Calculations with MACE-MPA-0 in MACE, made for one candidate at a time, are to find which of 12 crystals of four elements has a shear modulus of 30.9 GPa, within 4.0 GPa.

Earlier calculations give the mean nearest-neighbour distance of each candidate, as listed below.

\begin{tabular}{lrr}
\hline
candidate & structure & mean nearest-neighbour distance (Å) \\
\hline
Al4Sb2AsP & R3m & 2.505 \\
CsKNb2O6 & P4/mmm & 2.227 \\
Ca2Mg4Bi3As & Cm & 2.896 \\
Lu2MgHfO6 & R3 & 2.091 \\
KMg2InS4 & I-42m & 2.559 \\
Cs2SiAsP & Ima2 & 2.806 \\
HfSi3PbO9 & P-6c2 & 1.745 \\
BaLiPdH3 & P6\_3/mmc & 2.036 \\
LuScAl2O6 & P4/mmm & 1.971 \\
InCo4Ni2Sb & R-3m & 2.514 \\
GeSnTeSe & R3m & 2.853 \\
TaVCN & Cm & 2.138 \\
\hline
\end{tabular}

Among crystals of four elements, a larger mean nearest-neighbour distance has mostly gone together with a lower shear modulus in earlier results, and the choice of candidates follows this trend. The first candidate is KMg2InS4, whose shear modulus comes out as 11.4 GPa. The result is too low. The next candidate therefore has a smaller mean nearest-neighbour distance: Al4Sb2AsP, at 2.505 Å, which gives 28.4 GPa. It is thus the crystal that was looked for.